I want the density of states near the Fermi level of LaNi5 (P6/mmm) to come to 1.16 states/eV per atom, within 0.01 states/eV per atom, and I search for the pressure that achieves this with LDA calculations in VASP 6.6.1. For this exercise, runs are possible at 0, 4, 8 and 16 GPa only.

My first run, at 0 GPa, gives 1.19 states/eV per atom.

Because the first setting was already the last one available in its direction, a value that is too high leaves me with one side to search. I pick 8 GPa and obtain 1.13 states/eV per atom.

I fit a straight line to the last two runs and read off about 4.0 GPa. The run at 4 GPa, the nearest available setting, gives 1.16 states/eV per atom.

That is within the tolerance, which ends the search.